**NaGaTe2 (I4/mcm): thickness of a film with (101) faces required for a target band gap**

The task is to find the thickness of a film with (101) faces that brings the band gap of NaGaTe2 (I4/mcm) to 1.24 eV, within 0.03 eV, with HSE06@PBE calculations in GPAW 26.7.0. Before these calculations, the structures were relaxed with PBEsol. Runs could be performed at 7.8, 10.4, 13 and 15.5 Å and at no other settings.

The initial run at 7.8 Å yields 1.74 eV. The value from the first run, made at an extreme setting, exceeds the target. With the search thus confined to one side, 13 Å follows and gives 1.39 eV. The direction was right but the step too small, so 15.5 Å is tried next, giving 1.22 eV. The result meets the target of 1.24 eV within the tolerance, so the search stops here.